Which of the 13 crystals that contain zirconium reaches a density of 7.2 g/cm³, within 0.2 g/cm³, follows from calculations with PBE+U in SIESTA, run for one candidate at a time.

For every candidate, the mean atomic mass is already known and appears in the table.

```
candidate   structure  mean atomic mass (u)
ZrZnF6          Fm-3m                  33.8
ZrTi3S8          Cmmm                  40.9
Ba2ZrTiO6        P4mm                  51.0
ZrTi2Pb3O9       Cmm2                  63.5
ZrHf3O8          C222                  62.9
BaZr2PbO6        Pmm2                  62.3
BaSrZr2O6        Amm2                  50.3
ZrHf2TiO8       P-42m                  52.0
PbZrO3           P4mm                  69.3
ZrGe2S2O4          P1                  40.5
ZrTi3S5O3        Amm2                  36.9
ZrHfO4           Cmmm                  55.6
Zr2SnPb3O9       Amm2                  71.1
```

In earlier results for crystals that contain zirconium, the density is mostly higher when the mean atomic mass is higher. The candidates are chosen with this in mind. A calculation for PbZrO3, the first candidate, gives a density of 7.7 g/cm³. The value is too high, so ZrHf3O8, with a lower mean atomic mass of 62.9 u, comes next and gives 7.3 g/cm³. The crystal therefore fits the target, which ends the search.